Problem: find the biaxial strain in the (0001) plane for which the calculated strain normal to the plane of Sc2InN3 (P-3m1) lies within 0.100 % of −1.002 %. Method: PET-MAD-S 1.6, in UPET 0.3.1. Only the following settings are available for runs: -2.4, -1.2, +1.2 and +2.4 %.

At −2.4 %, the starting point, the result is 1.142 %. The value so far is too high. Since a crystal that is stretched in a plane usually gets thinner across it, the next setting should be −1.2 %. The run at −1.2 % gives 0.551 %.

Drawing a straight line through the last two results, we expect the target near +2.0 %. We run at +2.4 %, the closest setting available, and obtain −1.028 %. This result is close enough to the target of −1.002 %, and we stop here after three runs.

The table below lists every run described above, in the order in which it was carried out.

\begin{tabular}{lr}
\hline
strain (\%) & normal strain (\%) \\
\hline
-2.4 & 1.142 \\
-1.2 & 0.551 \\
2.4 & -1.028 \\
\hline
\end{tabular}